## Search over strain along [010] under uniaxial stress for a set mean nearest-neighbour distance of Al8SbAs7 (Pm)

Question: at which strain along [010] under uniaxial stress does the mean nearest-neighbour distance of Al8SbAs7 (Pm) reach 2.480 Å, within 0.001 Å? Calculations with MACE-MPA-0 in MACE 0.3.16 are used to find out. The available settings are -2.4, -1.2, 0, +1.2 and +2.4 %, and no others can be run.

Starting at 0 %, the calculation gives 2.484 Å. So far the value is too high. Known from physics: stretching a crystal usually moves its atoms apart. Next run uses -2.4 % and gives 2.475 Å.

The last two runs, joined by a straight line, put the target near -1.1 %. Next is -1.2 %, the nearest available, with 2.480 Å. This meets the target of 2.480 Å. Search ends.

In the order they were carried out, the runs were as follows.

| strain (%) | mean nearest-neighbour distance (Å) |
|---|---|
| 0 | 2.484 |
| -2.4 | 2.475 |
| -1.2 | 2.480 |